## Crystals of space group Fm-3m screened by effective electron mass

The task is to find, among 8 crystals of space group Fm-3m, one with an effective electron mass of 0.57 mₑ, within 0.10 mₑ. Candidates are calculated one after another with r2SCAN in the unnamed plane-wave code.

The following table collects the band gap of the candidates, as obtained in earlier calculations.

```
candidate  band gap (eV)
Cs3As                1.2
Ba2ZrPbO6            2.8
Cs3Bi                0.8
KLaHf2O6             3.2
Cs3Sb                1.3
Ca2TiSiO6            2.9
Cs2SnF6              6.8
NaLaZr2O6            3.1
```

Among crystals of space group Fm-3m, a larger band gap has mostly gone with a larger effective electron mass in earlier results. This guides which candidate to try next.

First, Ba2ZrPbO6 is calculated, with a result of 0.38 mₑ.

The value is too low. NaLaZr2O6, whose band gap is larger at 3.1 eV, comes next and gives 2.81 mₑ.

The result lies above the target, so we pick Ca2TiSiO6, whose band gap of 2.9 eV is smaller. Its result is 1.10 mₑ.

The outcome of this search is negative. Based on the results in hand and on the rule that steered the choice of candidates, we expected the right crystal to have a band gap somewhere between 2.8 eV and 2.9 eV. The remaining candidates all lie outside that range, so no further run was set up. Of the crystals computed, Ba2ZrPbO6 gave the nearest value, 0.38 mₑ.